The biaxial strain in the (001) plane is sought at which Rb2PdF6 (Fm-3m) has a band gap of 4.412 eV within 0.006 eV. Each run is an HSE06@PBE calculation in GPAW 26.7.0. All calculations use structures relaxed earlier with PBEsol. The accessible settings are limited to -3, -2, -1 and 0 %.

A first run at 0 % yields 4.489 eV. The first run used an extreme setting and gave a value that is too high, which leaves settings on one side only. The next is -2 %, giving 4.412 eV. The target 4.412 eV is met within the tolerance, which ends the search after two runs.